# Adjustment of strain along [0001] under uniaxial stress to reach a prescribed band gap for GaInS2 (P-6m2)

The strain along [0001] under uniaxial stress at which the band gap of GaInS2 (P-6m2) reaches 1.60 eV within 0.01 eV is sought. It is determined by HSE06@PBE calculations with GPAW 26.7.0. Prior to these calculations, the structures had been relaxed with PBE+D3(BJ). The settings available for runs are limited to -3.6, -2.4, -1.2 and 0 %.

At 0 %, a value of 1.78 eV is obtained. A result above the target was obtained at the very first setting, which lay at one end of the range. Only one direction was therefore left open, and -2.4 % was run next, giving 1.60 eV. This is within the tolerance, and the search ends.